Screening crystals of four elements by minimum direct gap

I look among 10 crystals of four elements for one with a minimum direct gap of 0.8 eV within 0.1 eV, calculating each candidate in turn with PBEsol in VASP 6.6.1. For each candidate, the volume per atom is available from earlier calculations:

| candidate | structure | volume per atom (Å³) |
|---|---|---|
| Sr2TiPbO6 | P4mm | 14.1 |
| Mg2Ga3InO8 | R-3m | 11.0 |
| La2MgSiO6 | P4/mmm | 10.9 |
| HfAl2PbO6 | I-42m | 10.3 |
| La2ScAlO6 | R3 | 13.2 |
| V2AgHO6 | R3 | 10.4 |
| Li2SnBr4Cl2 | I4/mmm | 28.2 |
| Zn2AlAuTe4 | I-42m | 28.7 |
| ScIn3Cu4O8 | C2/m | 13.4 |
| YBi2IO4 | P4/mmm | 18.0 |

In earlier results for crystals of four elements, the minimum direct gap mostly falls as the volume per atom rises, so a larger volume per atom points to a smaller minimum direct gap. I picked candidates on that basis.

1. My first calculation is for HfAl2PbO6 and gives 3.3 eV.
2. The result is too high. I move to a larger volume per atom and try Li2SnBr4Cl2 (28.2 Å³), which gives 1.4 eV.
3. To bring the value down, I pick Zn2AlAuTe4, with a larger volume per atom (28.7 Å³), and get 0.7 eV.

This crystal meets the target of 0.8 eV, which ends the search.